### A target band gap sought across crystals of space group Cm

Calculations with LDA in GPAW are used to find, among 11 crystals of space group Cm, one whose band gap equals 0.366 eV within 0.060 eV. One candidate is calculated at a time. Structural relaxation was carried out separately, with PBEsol, before the properties were computed. The mean atomic mass, known for all candidates, is given in the table below.

```
candidate   mean atomic mass (u)
FeCo2NiB2                     42
Nb2MoSi5Ge                    55
AlGa4BSb6                     87
TaNb3P4                       73
Y2Sc2AlN5                     36
AlSbN2                        44
AlGa4BP6                      42
GaInO3                        47
AlGaIn2O6                     42
AlInO3                        38
AlGa4BAs6                     64
```

In earlier results for crystals of space group Cm, the band gap was mostly smaller when the mean atomic mass was higher. This tendency is used to select among the candidates. The search starts with FeCo2NiB2, which gives 0.000 eV. Too low, so the search moves to a lower mean atomic mass. Y2Sc2AlN5, with 36 u, gives 0.370 eV. With this result the target of 0.366 eV is met within the tolerance, and this crystal is therefore the answer.